**The effective electron mass of crystals that contain aluminium and a search for a chosen value**

My aim was to find a crystal among 15 crystals that contain aluminium with an effective electron mass of 0.31 mₑ, allowing a deviation of 0.03 mₑ. Each candidate was calculated separately with PBEsol in Quantum ESPRESSO. Earlier calculations give the band gap for every candidate. I list them below.

| candidate | structure | band gap (eV) |
|---|---|---|
| Al2GeO5 | Pnma | 3.8 |
| Li3AlGaInO6 | Cm | 3.4 |
| YScAl2N4 | Pmmm | 0.7 |
| YAlO3 | R-3c | 5.1 |
| Al3Ga2InP6 | P31m | 1.5 |
| Li2AlGaTe4 | I-4 | 1.6 |
| K2NaAlF6 | Fm-3m | 7.0 |
| LaYAl2S6 | R32 | 1.3 |
| AlIn7AsP7 | Pm | 0.6 |
| AlInP2 | R3m | 1.3 |
| La2AlGaO6 | P4/mcc | 3.4 |
| Al2CuAgSe4 | I-4 | 0.9 |
| AlIn2N3 | I-4m2 | 0.5 |
| YAlO3 | R32 | 4.2 |
| AlGa3SbAs3 | Cm | 0.3 |

Earlier results for crystals that contain aluminium show that those with a larger band gap mostly have a larger effective electron mass. I used this to guide my choice.

The first candidate I calculated was Al2GeO5, and its effective electron mass came out as 0.40 mₑ. To bring the result down, I went to Li3AlGaInO6, which has a smaller band gap (3.4 eV). Its result was 0.44 mₑ. For Li3AlGaInO6, the value went in the wrong direction, which shows that the band gap alone does not decide the result. I kept on with the search. To bring the result down, I went to Al3Ga2InP6, which has a smaller band gap (1.5 eV). Its result was 0.30 mₑ. That meets the target of 0.31 mₑ within the tolerance, so this is the crystal I wanted, found after three runs.